### Which biaxial strain in the (100) plane gives the target in-plane stress in Sn2SeS3 (Cm)

At which biaxial strain in the (100) plane does the in-plane stress of Sn2SeS3 (Cm) reach 1.82 GPa, to within 0.20 GPa? Calculations with PBE+D3 in VASP answer this. Runs are possible only at -1.5, -0.75, +0.75 and +1.5 %.

The first run, at +0.75 %, gives 0.97 GPa.

So far the result is too low. It is known that more stretching needs more tensile stress. The search therefore moves to +1.5 %, which gives 1.88 GPa.

The result is within the tolerance. The search is complete after two runs.